Among 10 crystals that contain tin, I looked for one with a minimum direct gap of 0.5 eV within 0.1 eV, calculating the minimum direct gap with r2SCAN in VASP 6.6.1 for one candidate at a time. Earlier calculations provide the volume per atom for each of the candidates. These values are collected in the table below.

| candidate | volume per atom (Å³) |
|---|---|
| Hf3SnO8 (P2) | 12.066 |
| ZrHfSn2O6 (P4mm) | 14.238 |
| Sn2SO3 (R-3m) | 16.551 |
| Sn4PbTe5 (I4/mmm) | 32.907 |
| CdSi2SnO6 (C2/c) | 12.857 |
| SnO2 (I4/mmm) | 29.523 |
| ZrHfSn2O8 (Pm) | 11.671 |
| Zn2SnO4 (Cmmm) | 11.762 |
| TiRu2Sn (Heusler) | 15.297 |
| Hf3SnPb2O9 (P4/mmm) | 13.931 |

For crystals that contain tin, previous results indicate that the minimum direct gap is mostly smaller when the volume per atom is larger. This guided my selection.

I began with Hf3SnPb2O9 and found a minimum direct gap of 2.6 eV. With the result too high, I selected SnO2, which has a larger volume per atom of 29.523 Å³. It yielded 2.5 eV. The value exceeds the target. I therefore chose a candidate with a larger volume per atom, namely Sn4PbTe5 (32.907 Å³), and obtained 0.3 eV. After three runs, the search ends without a match. The results so far, together with the rule that guided the search, place the wanted crystal at a volume per atom between 29.523 Å³ and 32.907 Å³, yet none of the untried candidates falls in that interval. The closest value I obtained was 0.3 eV, for Sn4PbTe5.